This exercise finds the pressure giving BiClO (P4/nmm) a maximum zone-centre phonon frequency without LO shift of 469 cm⁻¹, within 2 cm⁻¹. All runs are PBE+D3(BJ) calculations in SIESTA 5.4.2. Only the settings 0, 2, 4, 6 and 8 GPa are available for runs.

Starting at 0 GPa gives 463 cm⁻¹. The first result, taken at an end of the range, was too low. This leaves only one direction open. Running with 4 GPa gives 474 cm⁻¹.

From the last two runs, a linear estimate gives roughly 2.2 GPa. The nearest setting is 2 GPa, with a result of 469 cm⁻¹. This meets the target of 469 cm⁻¹ within the tolerance, and the search stops.